This experiment determines, with HSE06 in Quantum ESPRESSO, the biaxial strain in the (001) plane at which RbCl (rock salt) has a minimum direct gap within 0.01 eV of 6.29 eV. The crystal structures had been relaxed beforehand with PBEsol. No setting other than -3, -1.5, 0, +1.5 and +3 % can be used in the runs.

Starting at 0 %, the calculation yields 6.27 eV. Below target, direction unknown. Second run at +1.5 %: 6.17 eV. The step went the wrong way, so the next run is at -1.5 %, on the other side. It gives 6.34 eV. The target of 6.29 eV falls between the results for -1.5 % and 0 %, which are neighbouring settings, and no available setting lies between them. Both results miss the tolerance. The better of the two is 0 %, with 6.27 eV, and a straight-line estimate puts the target at about -0.4 %.

For reference, the complete set of runs is given below in the order of execution.

| strain (%) | minimum direct gap (eV) |
|---|---|
| 0 | 6.27 |
| 1.5 | 6.17 |
| -1.5 | 6.34 |